## Picking a crystal with a given effective electron mass from crystals of space group P-6m2

Which of these 12 crystals of space group P-6m2 reaches an effective electron mass of 0.327 mₑ (within 0.010 mₑ)? We check one candidate after another with r2SCAN calculations in GPAW.

From previous calculations, we already know the minimum direct gap of every candidate. They are listed below.

\begin{tabular}{lr}
\hline
candidate & minimum direct gap (eV) \\
\hline
Cs3HBr2 & 3.544 \\
RbSrCO3F & 4.795 \\
RbCaCO3F & 4.979 \\
SiGeO4 & 4.997 \\
Mg4As2Se & 1.168 \\
HfAg2PbO4 & 0.728 \\
KSrCO3F & 4.740 \\
Mg5ZnO6 & 3.501 \\
Ca2ZnO3 & 2.292 \\
NaSrCO3F & 4.180 \\
SrLi4CS & 1.269 \\
Mg2PCl & 1.716 \\
\hline
\end{tabular}

For crystals of space group P-6m2, earlier results suggest that the minimum direct gap and the effective electron mass tend to rise together: a larger minimum direct gap mostly means a larger effective electron mass. That guides which candidate to try.

The first candidate is RbSrCO3F, and its effective electron mass comes out as 0.571 mₑ. Too high, so the next candidate should have a smaller minimum direct gap. We take Ca2ZnO3 (2.292 eV) and get 0.365 mₑ. From the last two results, a straight line suggests a minimum direct gap of about 1.830 eV. Among the remaining crystals, Mg2PCl with 1.716 eV is closest. It gives 0.323 mₑ. This crystal meets the target of 0.327 mₑ within the tolerance, and the search ends.